## Which share of P replaced by Sb brings LiZnP (half-Heusler) to the wanted transverse speed of sound

I searched for the share of P replaced by Sb at which the transverse speed of sound of LiZnP (half-Heusler) is 3.3 km/s, give or take 0.1 km/s, using PET-MAD-S 1.6 in UPET. Runs are possible at 0, 25, 50, 75 and 100 % and at no setting in between.

At 50 %, the first result was 3.0 km/s.

Since the value was too low and a single run gives no direction, I tried 75 % next and got 2.7 km/s.

Going by a straight line through the last two points, about 25 % should hit the target. The nearest setting, 25 %, gave 3.4 km/s.

With that, the target of 3.3 km/s is met within the tolerance, and the search is done.